Screening of crystals of three elements for a set density

Here, 10 crystals of three elements are candidates, and the task is to find one whose density is 8.47 g/cm³, within 0.20 g/cm³. Density is calculated for each in turn with PBEsol in VASP. The table lists the mean atomic mass of each candidate, which is already known.

```
candidate  structure  mean atomic mass (u)
AgAuSn8         P2/c                 125.5
Ga4CuIr         I422                  89.1
Al3Ni2Ru      P4/mmm                  49.9
Al6Cu2Ru        Cmmm                  43.3
NbMnC          I-4m2                  53.3
MgCdF4          Cmmm                  35.5
In2CuSn2      I4/mmm                 106.1
AgSiF6           P-1                  31.2
WTeS6         P4/mmm                  63.0
LuTaSe4        P-4m2                 112.0
```

Among crystals of three elements, a higher mean atomic mass has mostly gone with a higher density in earlier results. The search uses this as a guide.

First, AgSiF6 is calculated, giving 4.20 g/cm³. Since the result is too low, In2CuSn2 is chosen for its higher mean atomic mass (106.1 u). It gives 7.72 g/cm³. Drawing a straight line through the last two results points to a mean atomic mass of about 122.1 u. AgAuSn8, with 125.5 u, is nearest among those left and gives 8.35 g/cm³. Here the result falls within the tolerance, identifying this crystal as the one looked for.